The aim is to find the biaxial strain in the (11-20) plane at which the mean nearest-neighbour distance of TiNbVN3 (P3m1) equals 2.1458 Å to within 0.0020 Å. Calculations were performed with PBE in Quantum ESPRESSO 7.5. Calculations are available only at -1.6, -0.8, 0, +0.8 and +1.6 %.

At -0.8 %, the first calculation yields 2.1185 Å. The result is too low. The side of the next step is fixed by the fact that stretching a crystal usually moves its atoms apart, and the run at 0 % gave 2.1331 Å. From a straight line through the previous two runs, the target is expected at about +0.70 %. The next run was therefore made at +0.8 % and gives 2.1392 Å. A straight line through the last two runs reaches the target at about +1.67 %. The nearest available setting is +1.6 %, which gives 2.1454 Å. The deviation from the target of 2.1458 Å is within the tolerance, and the search ends after four runs.